At which biaxial strain in its plane does the electron affinity of GaS (single layer) come to 4.2 eV, within a tolerance of 0.1 eV? Calculations with r2SCAN+SOC, carried out in the unnamed code, are used to answer this. Runs were possible at 0, +1.2, +2.4 and +3.6 % only, and the discussion below is confined to these settings.

The first calculation, at 0 %, gives 3.5 eV. An extreme setting was chosen for the first run, and the result falls short of the target. Consequently the search is confined to one side of the range. The next run, at +1.2 %, returns 3.7 eV. A straight line through the last two results reaches the target at about +4.2 %. The nearest available setting is +3.6 %, which gives 4.2 eV. With this result, the target of 4.2 eV is met within the tolerance, and the search concludes after three runs.